### The band gap of Na2Mg2CS (P4mm) as a function of biaxial strain in the (001) plane, with a search for a target value

Using PBEsol in SIESTA 5.4.2, I searched for the biaxial strain in the (001) plane that gives Na2Mg2CS (P4mm) a band gap of 0.653 eV, within 0.010 eV. Runs were possible only at -1.5, -0.75, 0, +0.75 and +1.5 %, so the answer is limited to these settings.

I start at 0 %, which gives 0.596 eV.

That is too low, and from one run I cannot tell which way to go, so I make a second run at -0.75 %. It gives 0.650 eV. This falls within the tolerance, so I ended the search.